This search goes through 8 crystals that contain sulfur to find one with a minimum direct gap of 3.35 eV, within 0.08 eV. The minimum direct gap is calculated with HSE06 in PySCF 2.15.1, one candidate at a time. For the geometry, the structures were taken as relaxed earlier with PBE. We already know the mean atomic mass of all candidates. It is listed below.

```
candidate        mean atomic mass (u)
CdZnS2 (P-4m2)                     60
GeSeS (Cc)                         61
CdHgS2 (Pmn2_1)                    94
Ge2TeS (Cm)                        76
Al2CS (P3m1)                       25
Pb4TeSeS2 (R3m)                   137
SnPb2S3 (P-3m1)                   105
InAgS2 (I-42d)                     72
```

For crystals that contain sulfur, earlier results show a common pattern: when the mean atomic mass is higher, the minimum direct gap is mostly smaller. Let's use that to pick candidates.

First on the list is Ge2TeS, which gives a minimum direct gap of 0.99 eV. That falls short, so the next candidate is CdZnS2, with a lower mean atomic mass of 60 u. Its result is 2.14 eV. This is too low, so a crystal with a lower mean atomic mass is taken next: Al2CS, with 25 u. It gives 3.34 eV. The result for Al2CS is 3.34 eV, close enough to 3.35 eV, so the search ends after three runs.